### Tuning the lattice parameter a of SiGe (P3m1) by pressure

Target: a lattice parameter a of 3.936 Å for SiGe (P3m1), within 0.003 Å. The setting varied is pressure, and the lattice parameter a is calculated with MACE-MPA-0 using MACE 0.3.16. Only the following settings can be checked: 0, 1, 2 and 4 GPa.

A first calculation at 0 GPa returns 3.943 Å. So far the value is too high, and pressure usually shortens the lattice parameters. On that basis 1 GPa is next. Outcome: 3.927 Å. Result of the search: no setting found. The target, 3.936 Å, falls between the values for the neighbouring settings 0 GPa and 1 GPa, and neither is close enough. 0 GPa is nearer, at 3.943 Å. Interpolating linearly, the target would be reached at about 0.4 GPa.